Search over biaxial strain in the (0001) plane for the wanted density of CdGeSb2Se5 (P3m1)

For CdGeSb2Se5 (P3m1), we are looking for the biaxial strain in the (0001) plane that gives a density of 5.96 g/cm³ within 0.01 g/cm³. Each run is a rev-vdW-DF2 calculation in Quantum ESPRESSO 7.5. Only -1, -0.5, 0, +0.5 and +1 % are open to us as settings for the runs.

We started at 0 % and got 6.01 g/cm³.

So far the result is too high. Since stretching a crystal usually lowers its density, we moved to +1 % next, and that gave 5.96 g/cm³. That result falls inside the tolerance, which completes the search.